This search targets a density of 4.93 g/cm³, within 0.01 g/cm³, for Na2WO4 (spinel), varying the biaxial strain in the (001) plane. All runs use PBE in VASP 6.6.1. Runs can be performed at 0, +0.8, +1.6 and +2.4 %, and at no other setting.

The search starts at +0.8 %, with a result of 4.88 g/cm³. It is known that stretching a crystal usually lowers its density. As the value was too low, the search moved to 0 %, and the result was 4.93 g/cm³. This meets the target within the tolerance. In total, two runs were needed.